I looked for the strain along [110] under uniaxial stress that brings the mean nearest-neighbour distance of Si2GeC (P-4m2) to 2.1044 Å, within 0.0005 Å, using PBEsol in Quantum ESPRESSO 7.5 and trying one setting after another. The settings open to us are -1, 0, +1 and +2 %, and no other values can be run.

The first setting was 0 %, with a result of 2.1012 Å.
The value so far was too low, and since stretching a crystal usually moves its atoms apart, the next setting had to lie on the side that corrects this. I chose +2 %, which gave 2.1081 Å.
A linear estimate from the last two runs gives roughly +0.9 %, and since +1 % is the nearest available setting, I ran that and obtained 2.1046 Å.
Since this lies within the tolerance, the search was complete after three runs.

For reference, the table below lists every run from above in the order it was done.

```
strain (%)	mean nearest-neighbour distance (Å)
0	2.1012
2	2.1081
1	2.1046
```